The aim here is to find the biaxial strain in the (001) plane that gives HgSe (zinc blende) a density of 7.709 g/cm³, within 0.005 g/cm³. I ran the calculations with r2SCAN in VASP. The available settings are 0, +1.5, +3 and +4.5 %. No runs are possible between or beyond these values.

The search began at 0 %, with a result of 7.817 g/cm³.

At this point the result was too high. It is known that stretching a crystal usually lowers its density, and that told me which side to search on. The next setting was +1.5 %, with a result of 7.770 g/cm³.

Drawing a straight line through the last two results, I expected the target near +3.4 %. The closest setting I could use was +3 %, which gave 7.732 g/cm³.

A straight line through the last two runs reaches the target at about +3.9 %. The nearest setting available is +4.5 %, and it gave 7.710 g/cm³.

Since this lies within the tolerance, no further runs were needed. The search took four runs in total.